**Adjustment of the share of As replaced by P to reach a chosen lattice parameter b for Al2Ga2InAs5 (Cm)**

At what share of As replaced by P does the lattice parameter b of Al2Ga2InAs5 (Cm) reach 3.9649 Å, to within 0.0080 Å? This is answered with a series of MACE-MPA-0 calculations in MACE 0.3.16. No intermediate settings are available, as runs are limited to 0, 20, 60, 80 and 100 %.

Starting at 60 % gives a value of 4.0163 Å. The result exceeds the target. To establish the direction, a further run is made at 0 %, returning 4.1116 Å. The last two runs, joined by a straight line, point to about 92 %. Running at the nearest available setting, 100 %, gives 3.9598 Å. With this value inside the tolerance, the workflow finishes.